This section shows how the pressure needed for a density of 5.830 g/cm³ in GeSnTeS (P4/mmm) can be found by calculation. We accept a deviation of 0.010 g/cm³ and use r2SCAN+SOC in VASP 6.6.1. The available settings are limited to 0, 1, 2 and 3 GPa, and the answer must be sought among these.

To begin with, we try 0 GPa, and the result is 5.630 g/cm³. The current value is too low. From physics we expect the following: pressure raises the density. Following this, we continue with 1 GPa and obtain 5.732 g/cm³. Assuming a straight line through the two most recent points, we expect the target at about 2.0 GPa. The run at 2 GPa, the nearest available setting, gives 5.828 g/cm³. This lies within the tolerance, and we stop the search at this point.